The task is to find which of 10 crystals of three elements has an elastic constant C13 of 57 GPa, within 3 GPa. The elastic constant C13 is calculated for one candidate at a time, with SevenNet-0+D3(BJ) in SevenNet. Earlier calculations provide the volume per atom for each of the candidates, which we collect in the table below.

<table>
<tr><th>candidate</th><th>structure</th><th>volume per atom (Å³)</th></tr>
<tr><td>NaTaS3</td><td>R3c</td><td>21.121</td></tr>
<tr><td>Al2SeS</td><td>P-6m2</td><td>22.791</td></tr>
<tr><td>Zr3HfS8</td><td>I-42m</td><td>20.114</td></tr>
<tr><td>Hg2ICl</td><td>I4mm</td><td>31.418</td></tr>
<tr><td>NaSbS3</td><td>R3c</td><td>22.632</td></tr>
<tr><td>ZrHf3Se8</td><td>P-42m</td><td>22.944</td></tr>
<tr><td>GaInSe2</td><td>P-6m2</td><td>27.308</td></tr>
<tr><td>Ga2SeS</td><td>P-6m2</td><td>22.880</td></tr>
<tr><td>Rb2NiO2</td><td>I4/mmm</td><td>22.478</td></tr>
<tr><td>Lu4Ti3O12</td><td>R-3</td><td>10.944</td></tr>
</table>

Among crystals of three elements, a larger volume per atom has mostly gone together with a lower elastic constant C13 in earlier results. This trend, which we apply only within crystals of three elements, guides our choice. For the first candidate, Lu4Ti3O12, the calculation gives 103 GPa. Since the result is above the target, we turn to a crystal with a larger volume per atom, namely Zr3HfS8 (20.114 Å³). It gives 56 GPa. We have therefore found the crystal in question and can stop here.